# Which of the crystals of three elements has the wanted longitudinal speed of sound

Among 11 crystals of three elements, we look for a longitudinal speed of sound of 5.0 km/s, within 0.2 km/s. Calculations with SevenNet-l3i5 in SevenNet test the candidates one after another. From earlier calculations, we already have the volume per atom for each candidate:

```
candidate	structure	volume per atom (Å³)
WSeO6	P4mm	13.6
Ga2InP3	P6_3mc	22.7
Ga2CdO4	Cc	14.0
CoNiPt4	P4/mmm	13.8
In5BN6	Cm	13.9
VMo2C3	P-6m2	10.1
CoPdSi	P6_3/mmc	12.4
InAu2Pd	P3m1	18.7
Si3Ge3N8	R3	10.7
MgScGe	P6_3/mmc	19.6
Ge2SnPb	R3m	31.2
```

The choice is guided by earlier results. In crystals of three elements, a larger volume per atom mostly comes with a lower longitudinal speed of sound. For Ge2SnPb, the first candidate, the calculation gives 3.2 km/s. That is too low. So a crystal with a smaller volume per atom comes next: MgScGe, whose volume per atom is 19.6 Å³. It gives 4.9 km/s. It meets the tolerance. This crystal is the answer, found after two runs.